This part searches for a value of the biaxial strain in the (001) plane that brings the strain normal to the plane of TiGa5Cu2 (I4/mmm) to 1.12 %. Results within 0.10 % count as a match. The method is r2SCAN, and the program is VASP. Results can be computed for -1, -0.5, +0.5 and +1 %, but not for any other setting.

The first calculation is at −0.5 %. The result is 0.56 %.

So far the result is too low. Since a crystal that is stretched in a plane usually gets thinner across it, the next setting should be −1 %. The run with −1 % gives 1.07 %. The target of 1.12 % is met within the tolerance. The search took two runs.